This memo describes a search for the biaxial strain in the (100) plane at which BPO4 (I-4) has a lattice thermal conductivity at 300 K of 49.7 W/(m K), within 0.3 W/(m K). Each run is a calculation with PET-OMAD-S+D3(BJ) in UPET. Only the settings -1.5, 0, +1.5 and +3 % can be used for the calculations.

We start at 0 %, which gives 49.1 W/(m K). The value is below the target. With only one run it is not yet clear which direction raises it, so the next run is at +1.5 %, which gives 44.4 W/(m K). The value moved away from the target, so the search continues on the other side, at -1.5 %. It gives 49.8 W/(m K). This meets the tolerance, and no further runs are needed. An interpolation between the runs gives about -1.29 % as the setting for exactly 49.7 W/(m K).